Setting the uniaxial stress of SrSnO3 (cubic perovskite) by varying the strain along [111] under uniaxial stress

Which strain along [111] under uniaxial stress gives SrSnO3 (cubic perovskite) a uniaxial stress of 2.2 GPa, within 0.4 GPa? We address this with PBEsol calculations in CP2K. Calculations are available only at -2, -1, +1 and +2 %.

We begin with -1 %, which gives -2.0 GPa.
The result to date is too low. The next step follows from the fact that more stretching needs more tensile stress. Setting +2 % gives 3.9 GPa.
Fitting a straight line to the last two points gives roughly +1.1 %. The nearest setting we can use is +1 %. It returns 2.0 GPa.
With this result inside the tolerance, the search stops.

All runs are listed below in the order in which they were made.

| strain (%) | uniaxial stress (GPa) |
|---|---|
| -1 | -2.0 |
| 2 | 3.9 |
| 1 | 2.0 |